We search 11 crystals that contain gallium for a band gap of 3.06 eV, within 0.10 eV, and calculate the band gap for one candidate at a time with r2SCAN in the unnamed code.

Earlier calculations give the mean nearest-neighbour distance of each candidate, as listed below.

```
candidate          mean nearest-neighbour distance (Å)
GdGa3O6 (C2/m)                                   1.899
Nb3Ga (Pm-3n)                                    2.658
AlGaIn2Se6 (Cm)                                  2.528
GaIn7Sb7P (Cm)                                   2.724
AlGaNi2 (Heusler)                                2.484
Ga2AsP (Cm)                                      2.384
Al2GaSb2P (Cm)                                   2.474
GaInCdO4 (R3m)                                   2.036
Ga4SbAsP2 (Pm)                                   2.408
LiGaSiSe4 (I-4)                                  2.343
AlGaNi2 (P4/mmm)                                 2.485
```

Earlier results show a trend for crystals that contain gallium. When their mean nearest-neighbour distance is larger, their band gap is mostly smaller, so I let this guide the choice.

For the first candidate, GaInCdO4, we obtain 1.23 eV. With the result below the target, we turn to a smaller mean nearest-neighbour distance. The candidate GdGa3O6 has a mean nearest-neighbour distance of 1.899 Å and gives 3.14 eV. The search stops here, after two runs, because this crystal meets the target closely enough.